Among 11 crystals of space group P4/nmm, we look for one with an elastic constant C13 of 123 GPa, within 3 GPa. The elastic constant C13 is calculated for one candidate at a time with PBE in the unnamed code.

Here is the formation energy for each candidate, as found in earlier calculations.

```
candidate,formation energy (eV/atom)
LaZnSbO,-1.74
ScInN2,-0.75
CaCdPF,-1.74
HfTiN2,-1.66
TaPO5,-2.55
ZrCoP2,-0.98
NaLaSO,-2.30
WSiAs,-0.07
LaAgBiSb,-0.69
YInN2,-0.69
NbPO5,-2.47
```

Earlier results for crystals of space group P4/nmm show that those with a higher formation energy mostly have a higher elastic constant C13 as well. This trend guides the choice among the candidates. We start with YInN2. Its elastic constant C13 is 110 GPa. The result is below the target. Turning to a crystal with a higher formation energy, we pick WSiAs (-0.07 eV/atom) and get 121 GPa. This result is within the tolerance, and so this crystal is the answer to the search.